Let's find a crystal among 16 single layers that contain sulfur whose electron affinity is 5.8 eV, within 0.1 eV. We run CP2K with rev-vdW-DF2 on one candidate at a time. The crystal structures were relaxed beforehand with PBE+D3(BJ), and these calculations start from those structures.

Each candidate's band gap is already known from earlier calculations, and the table collects them:

| candidate | band gap (eV) |
|---|---|
| ZrHfS4 | 1.12 |
| NbReMo2S8 | 1.12 |
| MoS2 | 1.80 |
| In3Se2S | 1.61 |
| ZrHf2Ti2S10 | 0.62 |
| NbReWS6 | 1.42 |
| ReSeS | 1.35 |
| ZrSnS4 | 0.20 |
| Hf3TiS8 | 0.64 |
| Zr2HfS6 | 1.12 |
| W2MoS6 | 1.86 |
| Pt3SnSe6S2 | 0.93 |
| ZrHf3S8 | 1.19 |
| ZrHfSn2S8 | 1.30 |
| PtS2 | 1.80 |
| Hf3Se2S4 | 0.87 |

We can use a trend from earlier results: among single layers that contain sulfur, when the band gap goes up, the electron affinity mostly goes down. So when the electron affinity should be smaller, we pick a candidate whose band gap is larger.

1. Our first choice is ZrHfS4, and we get 5.5 eV.
2. With the value below the target, Pt3SnSe6S2 is tried next for its smaller band gap of 0.93 eV. The result is 4.7 eV.
3. With Pt3SnSe6S2 we actually got further from the target, which the rule of thumb didn't predict. Clearly the band gap doesn't decide everything. As the result falls short of the target, ZrSnS4, with a smaller band gap of 0.20 eV, is calculated next and gives 6.6 eV.
4. Linearly, the last two results point to a band gap near 0.51 eV. The closest candidate still open is ZrHf2Ti2S10 at 0.62 eV, which gives 5.8 eV.

This result is close enough to 5.8 eV, which makes it the crystal we were after.